Using UPET with PET-MAD-S 1.6, we search for the pressure at which CaSn2PbO6 (P4/mmm) has a change in volume per atom of -5.913 %, to within 0.300 %. Runs can be done at 4, 8, 12 and 16 GPa, but not at any setting in between or beyond.

The first run, at 4 GPa, gives -2.272 %. The first run used the setting at one end of the range, and its value came out too high. That leaves only settings on one side, so the next run uses 8 GPa. It gives -4.274 %.

A linear estimate from the last two runs points to about 11.3 GPa. We use 12 GPa, the nearest setting we can run, and obtain -6.056 %. That falls close enough to -5.913 %, and the search is done.